I wanted the pressure at which ScAlGa2N4 (Pm) has a band gap of 4.714 eV, to within 0.010 eV. To find it, I ran PBE0 in VASP. Before these calculations, the structures had been relaxed with r2SCAN. The only settings available for runs are 0, 2, 4 and 6 GPa.

I began with 2 GPa and got 4.799 eV. The value is above the target. To see which direction lowers it, I ran 6 GPa next and got 4.955 eV. By a straight line through the two latest results the target lies at about -0.2 GPa. At 0 GPa, the closest available, I get 4.716 eV. The target of 4.714 eV is met within the tolerance, and the search stops.